This section determines the biaxial strain in the plane normal to [001] at which GeTe (R3m) has a shortest interatomic distance of 2.802 Å, within 0.001 Å, using r2SCAN in the unnamed code. Calculations can only be run at -2.84, -0.8, -0.62, 0, +0.61 and +2.25 %.

A first run at -0.62 % results in 2.806 Å. It is known that stretching a crystal usually moves its atoms apart. As the current value is too high, the next setting is -0.8 %, and it gives 2.803 Å. With this, the search is complete after two runs.